## Screening crystals with the half-Heusler structure for a target entropy at 298 K

The question is which of 11 crystals with the half-Heusler structure has an entropy at 298 K of 35.3 J/(K·mol of atoms), within 0.6 J/(K·mol of atoms). I answer it by calculating the candidates one after another with PBEsol in VASP. I start from earlier calculations, which give the mean nearest-neighbour distance for every candidate:

```
candidate  mean nearest-neighbour distance (Å)
LuZnSn                                  2.7845
ZrNiGe                                  2.5205
TiNiSb                                  2.5429
AlCuRu                                  2.4291
YPtBi                                   2.8789
InNiBi                                  2.7465
LiInSn                                  2.8928
MgNiP                                   2.4022
LiZnSb                                  2.7297
LiTlGe                                  2.7825
LiGaGe                                  2.5711
```

For crystals with the half-Heusler structure, the entropy at 298 K is mostly higher where the mean nearest-neighbour distance is larger, according to earlier results. This guided my choice. The first candidate is ZrNiGe, with an entropy at 298 K of 28.4 J/(K·mol of atoms). The value is below the target. I therefore chose LiZnSb, with its larger mean nearest-neighbour distance of 2.7297 Å, and got 34.9 J/(K·mol of atoms). I therefore ended the search here, since this is the crystal I set out to find.